Finding a target effective hole mass among crystals of two elements

Our goal is an effective hole mass of 0.525 mₑ, within 0.030 mₑ, among 8 crystals of two elements. We run r2SCAN+D3(BJ) in VASP 6.6.1 on one candidate at a time. For each candidate, the minimum direct gap is known from previous calculations:

<table>
<tr><th>candidate</th><th>structure</th><th>minimum direct gap (eV)</th></tr>
<tr><td>GeAs</td><td>C2/m</td><td>0.6</td></tr>
<tr><td>BiBr</td><td>C2/m</td><td>1.0</td></tr>
<tr><td>LiCl</td><td>rock salt</td><td>7.7</td></tr>
<tr><td>Sb2S3</td><td>Pnma</td><td>1.6</td></tr>
<tr><td>MgCl2</td><td>R-3m</td><td>6.5</td></tr>
<tr><td>Sb2Se3</td><td>Pnma</td><td>1.1</td></tr>
<tr><td>GaTe</td><td>R3m</td><td>1.1</td></tr>
<tr><td>SiS2</td><td>P4_2/nmc</td><td>2.3</td></tr>
</table>

The choice is guided by what earlier results show for crystals of two elements: where the minimum direct gap is larger, the effective hole mass is mostly larger as well.

1. First we calculate Sb2S3 and get 0.639 mₑ.
2. Since the result is too high, the next candidate should have a smaller minimum direct gap. We take GeAs (0.6 eV) and get 0.279 mₑ.
3. Since the result is too low, the next candidate should have a larger minimum direct gap. We take Sb2Se3 (1.1 eV) and get 0.536 mₑ.

That matches the target within the tolerance, and the search ends with this crystal.